For Sr2TiVO6 (P4/mmm), the biaxial strain in the (100) plane was sought at which the density equalled 5.01 g/cm³ to within 0.01 g/cm³. The density was calculated with MACE-MPA-0 using MACE. Only the settings -0.8, 0, +0.8 and +1.6 % were accessible to the calculations.

Starting at 0 %, the calculation gave a value of 5.06 g/cm³.
The current value was too high, and because stretching a crystal usually lowers its density, the search turned to the side this implied. At +1.6 % the result was 4.96 g/cm³.
From a linear estimate based on the last two runs, the target was expected at about +0.80 %. The next run, at +0.8 %, gave 5.01 g/cm³.
As this was within the tolerance, the search stopped at that point.